This section describes a search among 12 crystals of space group I4_1/amd for a maximum zone-centre phonon frequency without LO shift of 821 cm⁻¹, allowing 30 cm⁻¹. Candidates are calculated one at a time with SevenNet-l3i5 in SevenNet. The table below lists the volume per atom of each candidate, as known from earlier calculations.

```
candidate  volume per atom (Å³)
HfSiO4                     11.0
BiNO4                      12.7
NbBO4                       9.2
Cu2SiO4                    11.1
ZnCuO2                      9.8
YInN2                      14.0
TaBO4                       9.1
HfSe2                      26.9
CeNO4                      12.0
TiO2                       11.7
LiInS2                     19.4
Cu2PbO2                    15.7
```

To guide the choice, we rely on earlier results for crystals of space group I4_1/amd: in these, a larger volume per atom is mostly found together with a lower maximum zone-centre phonon frequency without LO shift. The first candidate is YInN2. Its maximum zone-centre phonon frequency without LO shift is 489 cm⁻¹. To raise the value, the next candidate is TaBO4, with a smaller volume per atom, namely 9.1 Å³. Its result is 952 cm⁻¹. From a straight line through the two latest results, the target should be near a volume per atom of 10.5 Å³. The nearest candidate left is HfSiO4, at 11.0 Å³, with a result of 966 cm⁻¹. Here the rule of thumb fails, since HfSiO4 lies further from the target than before. Other factors besides the volume per atom play a part, and the search continues. We are above the target, so a crystal with a larger volume per atom comes next. For BiNO4, with 12.7 Å³, the value is 837 cm⁻¹. The value for BiNO4, 837 cm⁻¹, meets the target of 821 cm⁻¹. In total, four runs were needed.